We look for the shear strain between [001] and [010] that brings the mean nearest-neighbour distance of TiAl (P2/m) to 2.699 Å within 0.002 Å, calculating with PBEsol in VASP. Calculations are available only at the following settings: 0, +1.5, +3 and +4.5 %.

Run 1 is made at +4.5 %. It gives 2.679 Å. The starting setting was the most extreme one available, and the value it produced was too low. It follows that the answer must lie among the settings on one side only. The next step therefore takes +1.5 %, with the result 2.700 Å. That is within the tolerance, and no further run is needed. Interpolation between the calculated points suggests that 2.699 Å is met exactly at about +1.64 %.